Target elastic constant C12 within crystals of space group R3m

Using PET-MAD-S 1.6+D3(BJ) in UPET 0.3.1, candidates from 14 crystals of space group R3m are calculated in turn to find an elastic constant C12 of 110 GPa, within 3 GPa.

From earlier calculations, volume per atom for each candidate is as follows.

<table>
<tr><th>candidate</th><th>volume per atom (Å³)</th></tr>
<tr><td>Hg2TeSe</td><td>32.0</td></tr>
<tr><td>Sc4GaN5</td><td>13.7</td></tr>
<tr><td>In8As5P3</td><td>27.0</td></tr>
<tr><td>BeCdSeS</td><td>20.7</td></tr>
<tr><td>Al3Ga2As5</td><td>22.5</td></tr>
<tr><td>LuAgNF</td><td>14.5</td></tr>
<tr><td>Al2GaIn2P5</td><td>22.2</td></tr>
<tr><td>Zn4SnSe2S3</td><td>22.7</td></tr>
<tr><td>ZnHgSeS</td><td>23.9</td></tr>
<tr><td>TiSi4C5</td><td>10.8</td></tr>
<tr><td>GaBP2</td><td>15.5</td></tr>
<tr><td>GaInS2</td><td>23.7</td></tr>
<tr><td>MgZn6Se7</td><td>22.8</td></tr>
<tr><td>Ga3In2As4P</td><td>24.2</td></tr>
</table>

In crystals of space group R3m, volume per atom is a useful guide, since earlier results mostly pair a larger volume per atom with a lower elastic constant C12.

1. First candidate: Zn4SnSe2S3, with an elastic constant C12 of 41 GPa.
2. That is below the target, so the next candidate should have a smaller volume per atom: TiSi4C5, whose volume per atom is 10.8 Å³. It gives 109 GPa.

The search ends here, with this crystal as the answer.